Adjustment of biaxial strain in the (010) plane to reach a set band gap for Al2InN3 (Cm)

Calculations with PBE+D4 in CP2K were used to find at which biaxial strain in the (010) plane the band gap of Al2InN3 (Cm) came to 1.943 eV, within 0.040 eV. Before these calculations, all structures had been relaxed using PBE. Calculations could be carried out only at -2.4, -1.2, 0, +1.2 and +2.4 %.

At 0 %, the starting point, the result was 1.722 eV. The result fell short of the target, but one run alone did not indicate the direction. A second run at −1.2 % gave 1.919 eV. The result lay within the tolerance around the target of 1.943 eV, so no further run was made.